The band gap of Cd2PbS3 (Cc) depends on the strain along [010] under uniaxial stress. Target: 1.75 eV, tolerance 0.01 eV. Each run is a PBEsol calculation in GPAW 26.7.0. The run grid is fixed at -3.6, -2.4, -1.2 and 0 %. Points between these settings cannot be run.

We begin at 0 % and get 1.81 eV. The first run used a setting at the end of the range. Its result was too high. Only settings on one side remain. The next run uses -1.2 %. It gives 1.80 eV.

The change helped but fell short. A run further out, at -2.4 %, gives 1.75 eV. This falls within the tolerance, and the search is done.